Among 9 crystals that contain gallium, we look for a volume per atom of 30.34 Å³ within 0.80 Å³, running PET-OMat-S calculations in UPET for one candidate at a time. Each candidate comes with a known mean atomic mass, listed below.

| candidate | structure | mean atomic mass (u) |
|---|---|---|
| AlGa2InO6 | R3 | 37.72 |
| AlGaIn3Sb5 | P1 | 105.00 |
| Ga2Cu4O7 | P6_3/mmc | 38.89 |
| AlGa3Sb3P | R3m | 79.05 |
| Ga5As3N2 | C2 | 60.14 |
| Ga3PN2 | P3m1 | 44.69 |
| MnGaS2I | P2/m | 63.14 |
| Sc2GaBi3 | P-6m2 | 131.10 |
| Ga3InSb2As2 | P3m1 | 89.67 |

For crystals that contain gallium, earlier results show that the volume per atom mostly rises with the mean atomic mass, with a higher mean atomic mass giving a larger volume per atom. This steers the search. Our first calculation, for Ga3PN2, yields a volume per atom of 14.44 Å³. The last value lies below the target, so the next candidate needs a higher mean atomic mass. We choose AlGaIn3Sb5 (105.00 u), which gives 33.80 Å³. By linear estimate from the last two results, the target lies near a mean atomic mass of 94.22 u. The closest remaining candidate, Ga3InSb2As2 at 89.67 u, gives 28.41 Å³. This report ends the search with no match. The results and the search rule narrow the mean atomic mass of the wanted crystal to a range from 89.67 u to 105.00 u. The candidates we have not yet tried all lie outside that range. Of the results we have, Ga3InSb2As2's 28.41 Å³ comes closest.